### Band gap of BiIO (P4/nmm) as a function of biaxial strain in the (001) plane

Goal of this search: a band gap of 1.99 eV for BiIO (P4/nmm), with a tolerance of 0.01 eV. The setting varied is biaxial strain in the (001) plane. Calculations use r2SCAN+D3(BJ) in VASP. The choice of settings is fixed. Calculations can be done at -0.8, 0, +0.8 and +1.6 %, and at no other values.

At +0.8 %, the first run gives 1.84 eV. Too low, then. With one run, the direction is not yet clear. We try 0 % next and get 1.92 eV. Next comes a linear estimate. The last two runs point to about −0.70 %. At −0.8 %, the closest setting, the result is 2.00 eV. It meets the tolerance. In total the search took three runs.